The question here is at which pressure the volume per atom of Ti2AlC (P6_3/mmc) reaches 13.33 Å³, within 0.05 Å³. We'll answer it with PET-OMat-S calculations in UPET. We can only run it at 0, 3, 6, 9 and 12 GPa, so those are the settings to pick from.

At 12 GPa, the result is 12.96 Å³.
We know that pressure lowers the volume per atom. With the current value too low, the sensible next step is 9 GPa, and that gives 13.19 Å³.
A linear estimate based on the last two runs says about 7.2 GPa. The nearest setting we have is 6 GPa, giving 13.43 Å³.
So the search ends without a match. The settings 6 GPa and 9 GPa sit next to each other and bracket 13.33 Å³, yet both miss the tolerance. The best we have is 6 GPa with 13.43 Å³, and interpolating linearly puts the target at roughly 7.2 GPa.

All the runs we just went through are collected below, in the order they were made.

<table>
<tr><th>pressure (GPa)</th><th>volume per atom (Å³)</th></tr>
<tr><td>12</td><td>12.96</td></tr>
<tr><td>9</td><td>13.19</td></tr>
<tr><td>6</td><td>13.43</td></tr>
</table>